Finding the biaxial strain in the (0001) plane that gives AlGa2N3 (P3m1) the wanted volume per atom

For AlGa2N3 (P3m1), we look for the biaxial strain in the (0001) plane at which the volume per atom comes to 10.97 Å³, allowing 0.01 Å³ either way. We use PBEsol in VASP 6.6.1 for each calculation. One practical point before we go on: calculations can be done only at -1.5, -1, -0.5 and 0 %.

We start at 0 % and get 11.06 Å³. The current result is too high. We can use what we know, namely that stretching a crystal usually gives it more volume, to pick -0.5 % as the next setting. It gives 10.98 Å³. This result is within the tolerance, and we are done after two runs.